Finding the right pressure for the band gap of GaInAsP (Pmm2)

We looked for the pressure that brings the band gap of GaInAsP (Pmm2) to 0.88 eV, with a tolerance of 0.01 eV, using r2SCAN in VASP 6.6.1. Our choice was restricted to the settings we could actually run, which were 0, 0.5, 1 and 2 GPa.

The run at 0.5 GPa comes out at 0.76 eV. The value is below the target, but from a single run we do not know in which direction to move. A second run at 0 GPa gives 0.72 eV. The linear estimate from the last two runs is about 2.00 GPa. We used 2 GPa, the nearest available setting, which gives 0.88 eV. That lies within the tolerance of the target, so no more runs are needed.

The table below lists all the runs described above, in the order in which they were made.

```
pressure (GPa)  band gap (eV)
0.5                      0.76
0                        0.72
2                        0.88
```